Biaxial strain in the (0001) plane and the mean nearest-neighbour distance of MoTeSe (P-6m2)

The aim of this series of runs is to find the biaxial strain in the (0001) plane at which the mean nearest-neighbour distance of MoTeSe (P-6m2) reaches 2.6084 Å, within 0.0008 Å. Each run is an LDA calculation in CP2K. Runs can be carried out at 0, +0.75, +1.5 and +2.25 % and at no other settings.

The initial run is made at +2.25 % and gives 2.6144 Å. The result up to here was too high. Given that stretching a crystal usually moves its atoms apart, the appropriate next setting was +1.5 %, and it gave 2.6089 Å. This is within the tolerance of the target, so the search ended here after two runs.